At which strain along [110] under uniaxial stress does the density of Pa3Sb4 (I-43d) come to 10.248 g/cm³, within 0.004 g/cm³? I answered this with r2SCAN calculations in the unnamed plane-wave code. Runs can be done at -1, -0.5, 0, +0.5 and +1 % and at no other setting.

At −0.5 %, the first run gave 10.271 g/cm³. The value so far is too high. Since stretching a crystal usually lowers its density, I moved to +0.5 %, which gave 10.230 g/cm³.

Drawing a straight line through the last two results, I expected the target near +0.06 %. The closest setting I could use was 0 %, which gave 10.250 g/cm³. Since this lies within the tolerance, no further runs were needed. The search took three runs in total.